Which biaxial strain in the (001) plane gives Mg2SiSnN4 (I-4) an in-plane stress of 2.46 GPa, within 0.30 GPa? We address this with PBEsol calculations in VASP. Calculations are available only at -2, -1, +1 and +2 %.

The initial setting is -2 %. It yields -3.24 GPa. The result to date is too low. The next step follows from the fact that more stretching needs more tensile stress. Setting +1 % gives 1.37 GPa. A linear estimate from the last two runs points to about +1.7 %. We run the closest available setting, +2 %. This yields 2.61 GPa. This agrees with the target within the tolerance, and the search ends.

The full sequence of runs is summarized below.

```
strain (%)  in-plane stress (GPa)
-2                          -3.24
1                            1.37
2                            2.61
```